A search over pressure for a target mean nearest-neighbour distance in In2SbP (R3m)

We want to find the pressure at which In2SbP (R3m) has a mean nearest-neighbour distance of 2.5224 Å, to within 0.0050 Å. The calculations are done with PBEsol in GPAW 26.7.0. Each run must use one of the settings 0, 2, 4 and 8 GPa. Other settings are not available.

At 0 GPa, the first calculation gives 2.6128 Å. Known from physics: pressure usually brings the atoms closer together. With the current value too high, the search moves to 2 GPa and obtains 2.5847 Å.

A straight line through the two latest points gives about 6.4 GPa. We run the nearest available setting, 8 GPa, and get 2.5201 Å. The target is reached within the tolerance after three runs, and the search is complete.